This search fixes the biaxial strain in its plane for which Ge2TeSe (single layer) reaches an electron affinity of 3.78 eV, give or take 0.02 eV. Calculations: r2SCAN+rVV10, VASP. We can run the calculations only at 0, +1.5, +3 and +6 %.

First run at 0 %: 3.60 eV.

The first run sits at an end of the available settings and comes out too low. That leaves settings on one side only. Next is +1.5 %, which gives 3.67 eV.

The linear estimate from the last two runs points to +3.9 %. We run at +3 %, the closest setting we have, and get 3.77 eV.

The run at +3 % gives 3.77 eV, which meets the target of 3.78 eV. The search takes three runs.